Calculations with r2SCAN in the unnamed plane-wave code are used to find out which biaxial strain in the (10-10) plane brings the in-plane stress of K4ZnBiAs (R3m) to -0.342 GPa, to within 0.030 GPa. Only a fixed set of settings is available for the runs, namely -1, -0.5, +0.5 and +1 %.

Starting at +1 %, the calculated value is 0.321 GPa.

The current result is too high. From physics it is known that more stretching needs more tensile stress. Following this, the next run used -0.5 % and gave -0.169 GPa.

Drawing a straight line through the last two results puts the target at about -1.03 %. The closest available setting is -1 %, and there the value is -0.343 GPa.

This result is close enough to the target of -0.342 GPa, and the search stops after three runs.